Out of 11 indium-doped crystals, we look for a crystal whose maximum gap near the Fermi level comes to 1.422 eV, allowing 0.100 eV. Its maximum gap near the Fermi level is computed candidate by candidate with HSE06 in the unnamed code.

Earlier calculations give the distance to the site's neighbours of each candidate, and these values are listed in the table below.

| candidate | crystal structure | defect | mean distance to neighbours (Å) |
|---|---|---|---|
| SiGe4SnN8 | I-4 | In-doped, cell of 28 atoms | 2.0974 |
| Bi2SeO2 | I4/mmm | In-doped, cell of 25 atoms | 2.2654 |
| BiFeO3 | R3c | In-doped, cell of 40 atoms | 2.1507 |
| La2Zn2SbAsO2 | P4mm | In-doped, cell of 32 atoms | 2.9225 |
| GeSe2 | I-42d | In-doped, cell of 48 atoms | 2.5854 |
| AlBiO3 | R3c | In-doped, cell of 40 atoms | 2.1109 |
| Zn2GeSnAs4 | I-4 | In-doped, cell of 40 atoms | 2.6139 |
| Sc6TeO12 | R-3 | In-doped, cell of 38 atoms | 2.1767 |
| ZnCuAgSnTe4 | I-4 | In-doped, cell of 32 atoms | 2.8002 |
| MgGa2SiN4 | I-42m | In-doped, cell of 40 atoms | 2.1096 |
| MgGeN2 | Pna2_1 | In-doped, cell of 32 atoms | 2.1056 |

Earlier results for indium-doped crystals show that those with a larger distance to the site's neighbours mostly have a smaller maximum gap near the Fermi level. This trend guides the choice of which candidate to try next. Taking In-doped ZnCuAgSnTe4 first, we obtain 0.457 eV. The result falls short of the target. We therefore choose In-doped Zn2GeSnAs4, with its smaller distance to the site's neighbours of 2.6139 Å, and the calculation gives 0.808 eV. If the last two results are joined by a straight line, the target falls at a distance to the site's neighbours of about 2.2880 Å. The nearest candidate still available is In-doped Bi2SeO2, at 2.2654 Å, with a result of 1.401 eV. This is within the tolerance around the target of 1.422 eV, so the crystal sought has been found.